# Crystals that contain hafnium: locating a crystal with a chosen mean nearest-neighbour distance

This search covers 9 crystals that contain hafnium. We seek a mean nearest-neighbour distance of 2.212 Å within 0.020 Å. Each candidate is calculated in turn with PBE in VASP.

Below, each candidate appears with its known mean atomic mass.

```
candidate            mean atomic mass (u)
ZrHf6TiN8 (Fm-3m)                      83
HfSiSn2O8 (P-1)                        48
ZrHfCN (R3m)                           74
HfCo2 (cubic Laves)                    99
HfTi2Ta2N5 (R3m)                       71
HfRuN2 (P-3m1)                         77
HfTi3As3C (R3m)                        70
HfSi2SnO8 (C2)                         40
HfMo2N3 (P-6m2)                        69
```

The choice follows a trend from earlier results for crystals that contain hafnium: where the mean atomic mass is higher, the mean nearest-neighbour distance is mostly larger. The search begins with HfSi2SnO8, which gives 1.686 Å. Since the value is too low, we try ZrHfCN. Its mean atomic mass of 74 u is higher. The result is 2.300 Å. The last two results suggest, by a linear estimate, a mean atomic mass of about 69 u. HfMo2N3 is closest among those left, at 69 u. It yields 2.214 Å. It meets the target within the tolerance. The search ends after three runs.